Out of 14 crystals of space group Pm that contain nitrogen, one with a mean nearest-neighbour distance of 1.7579 Å is wanted, within 0.0200 Å. The mean nearest-neighbour distance of each candidate is calculated separately, with PET-OMat-S in UPET. Below is a table of the candidates and their known mean atomic mass.

| candidate | mean atomic mass (u) |
|---|---|
| HfTi5C3N3 | 41 |
| Hf3Nb2Mo3N8 | 70 |
| AlGa2BN4 | 29 |
| Y2Al3Ga3N8 | 36 |
| Al2BAsN4 | 24 |
| TaNb7C2N2 | 74 |
| AlGa4In3N8 | 48 |
| ScGa3N4 | 39 |
| GaIn3Sb2N2 | 86 |
| Hf5WMo2N8 | 86 |
| AlInB2N4 | 27 |
| AlIn3As2N2 | 69 |
| Sc3Al3GaBN8 | 26 |
| HfVN2F2 | 49 |

Earlier results for crystals of space group Pm that contain nitrogen show that those with a higher mean atomic mass mostly have a larger mean nearest-neighbour distance. This guides the choice of candidates. The first candidate is HfTi5C3N3, and its mean nearest-neighbour distance comes out at 2.1442 Å. This is too high, so the next candidate has a lower mean atomic mass: Al2BAsN4, whose mean atomic mass is 24 u. It gives 1.7647 Å. With this result, the search for a crystal near 1.7579 Å is complete.